## Pressure required for a target lattice parameter c in Sr2ScVO6 (P4/mmm)

At which pressure does the lattice parameter c of Sr2ScVO6 (P4/mmm) come to 7.8440 Å, within 0.0050 Å? Calculations with CHGNet 0.3.0 in the chgnet package answer this. The available settings are limited to 0, 2, 4 and 6 GPa, and no runs are possible between or beyond them.

We start at 0 GPa, which gives 7.9182 Å.
The value so far is too high. Since pressure usually shortens the lattice parameters, the next run moves to 4 GPa, which gives 7.8466 Å.
This is within the tolerance, so the search ends here after two runs.